This search goes through 9 tantalum-doped crystals that contain hafnium to find one with a substitution energy of 0.34 eV, within 0.06 eV. The substitution energy is calculated with SevenNet-0 in SevenNet, one candidate at a time. The table below collects the distance to the site's neighbours for all candidates, known from earlier calculations.

| candidate | crystal structure | defect | mean distance to neighbours (Å) |
|---|---|---|---|
| Hf2CN | C2/m | Ta-doped, cell of 32 atoms | 2.268 |
| Hf2Al4C5 | R-3m | Ta-doped, cell of 33 atoms | 2.315 |
| Hf4WC5 | R-3m | Ta-doped, cell of 30 atoms | 2.265 |
| ZrHf3N4 | Pm-3m | Ta-doped, cell of 32 atoms | 2.249 |
| ZrHf | WC type | Ta-doped, +2% biaxial strain in the (0001) plane, cell of 36 atoms | 3.153 |
| ZrHf2TiO8 | P-42m | Ta-doped, cell of 48 atoms | 2.153 |
| Zr3HfO8 | I-42m | Ta-doped, cell of 24 atoms | 1.953 |
| HfAl2 | P6_3/mmc | Ta-doped, cell of 36 atoms | 3.093 |
| ZrHfSi2O8 | I-4m2 | Ta-doped, cell of 48 atoms | 2.149 |

Here a trend helps: among tantalum-doped crystals that contain hafnium, a larger distance to the site's neighbours mostly goes with a lower substitution energy, according to earlier results. This guides which candidate to try next.

1. As a first try, Ta-doped HfAl2 gives 0.54 eV.
2. That is too high, so next is a crystal with a larger distance to the site's neighbours: Ta-doped ZrHf, at 3.153 Å. It gives 0.37 eV.

This crystal matches the target, which ends the search after two runs.